The target is a volume per atom of 10.408 Å³ for ZrTi2MoC4 (C2/m), within 0.020 Å³, and the variable to adjust is the biaxial strain in the (001) plane. Each run was a calculation with LDA in SIESTA 5.4.2. The calculations were limited to the settings -1.5, -1, -0.5 and 0 %. Any answer therefore refers to one of these values rather than to a point in between.

A first run was made at 0 %, and the result is 10.440 Å³. It is known that stretching a crystal usually gives it more volume. As the result up to this point was too high, this pointed towards -1 %, which gave 10.289 Å³. The results at -1 % and 0 % are on either side of the target, so -0.5 % was chosen next. This gives 10.364 Å³. No setting gave a result within the tolerance. The target of 10.408 Å³ lies between the results for -0.5 % and 0 %, which are neighbouring settings, but neither is close enough. The nearer of the two is 0 %, with 10.440 Å³, and a straight line between the two results reaches the target at about -0.21 %.